Using r2SCAN in VASP 6.6.1, runs at several settings of share of Ga replaced by B are made until the mean nearest-neighbour distance of ScAlGa2N4 (P3m1) lies within 0.010 Å of 1.670 Å. At settings other than 0, 16.7, 66.7, 83.3 and 100 %, no runs are possible.

To begin, 16.7 % is tried, giving 1.875 Å. Since the value is too high and a single run gives no direction, a second run follows at 83.3 %, with 1.700 Å. Drawing a straight line through the last two results puts the target at about 95 %, so 100 % is run next and gives 1.669 Å. Since this lies within the tolerance of the target value, no further runs are needed.